### Finding the thickness of a film with (100) faces at which MnGaGe (P4/nmm) reaches a target mean nearest-neighbour distance

Calculations with SevenNet-l3i5 in SevenNet are used to locate the thickness of a film with (100) faces at which MnGaGe (P4/nmm) has a mean nearest-neighbour distance of 2.5590 Å, within 0.0030 Å. Calculations are available only at 3.9, 5.9, 7.9 and 9.9 Å.

At 5.9 Å, the starting point, the value is 2.5354 Å. The value falls short of the target, but one run alone does not reveal the direction to go. A second run at 3.9 Å gives 2.5606 Å. This lies within the tolerance, and the search ends after two runs.